To find the thickness of a hydrogen-capped film with (10-11) faces giving SiSn (R-3m) a surface energy relative to the bulk and H2 of 0.220 J/m² (tolerance 0.010 J/m²), a series of PBEsol calculations was run in Quantum ESPRESSO. Calculations are available only at the following settings: 3.6, 7.1, 10.7 and 14.3 Å.

The search starts at 3.6 Å, with a result of 0.400 J/m². Starting from an end setting gave a result that is too high. The search therefore proceeds in the one direction left open, to 7.1 Å, where the result is 0.305 J/m².

The last step went in the right direction but not far enough, so the next run is at 10.7 Å. It gives 0.225 J/m². The deviation from the target is within the tolerance, which ends the search.